On the biaxial strain in the (001) plane required for a given volume per atom of TaNbRu6 (P4/mmm)

Calculations with LDA, performed in GPAW, are used to determine the biaxial strain in the (001) plane at which TaNbRu6 (P4/mmm) attains a volume per atom of 14.135 Å³, to within 0.020 Å³. The set of settings at which calculations were possible is limited to -1.6, -0.8, 0, +0.8 and +1.6 %.

A first run is made at 0 %, giving 13.954 Å³.
Given that the present result is too low, and given that stretching a crystal usually gives it more volume, the appropriate next setting is +1.6 %. It gives 14.147 Å³.
Since this agrees with the target of 14.135 Å³ to within the tolerance, the search concludes after two runs.
Interpolating between the calculated points, a value of exactly 14.135 Å³ would correspond to roughly +1.501 %.